# The band gap of crystals that contain gallium and the search for a specified value

This search examines 11 crystals that contain gallium for a band gap of 3.113 eV, with a tolerance of 0.100 eV. Each candidate is calculated individually with SCAN0, using VASP 6.6.1. The geometries were taken from an earlier relaxation with HSE06.

As a basis for the selection, the table lists the previously known mean atomic mass of each candidate.

| candidate | structure | mean atomic mass (u) |
|---|---|---|
| GaCd2AuS4 | I-42m | 77 |
| AlGaAg2S4 | P222_1 | 55 |
| NaGaS2 | I-42d | 39 |
| GaCuS2 | I-42d | 49 |
| KGaS2 | I-42d | 43 |
| GaCd2CuS4 | I-42m | 61 |
| GaCd2AgS4 | I-42m | 66 |
| AgGaS2 | I-42d | 60 |
| AlGaAg2S4 | I-4 | 55 |
| AlGaTeS2 | Pmm2 | 58 |
| GaAuS2 | I-42d | 83 |

Since earlier results for crystals that contain gallium show a smaller band gap mostly where the mean atomic mass is higher, the candidates are chosen with this in view. The search begins with GaCd2CuS4, which gives 2.753 eV. This is too low, so a crystal with a lower mean atomic mass is taken next. The choice is AlGaAg2S4 (P222_1), with a mean atomic mass of 55 u, and it gives 3.599 eV. Drawing a straight line through the two most recent results, one expects the target at a mean atomic mass of roughly 58 u. Among those left, AlGaTeS2 (58 u) is nearest, and its result is 4.088 eV. The value obtained for AlGaTeS2 runs counter to the rule of thumb and lies further from the target. Other influences besides the mean atomic mass are thus at work, and the search goes on. Since the result is too high, the search moves to a higher mean atomic mass. The candidate AgGaS2, whose mean atomic mass is 60 u, gives 3.151 eV. This result matches the target within the tolerance, so the crystal is the one being looked for. The search required four runs.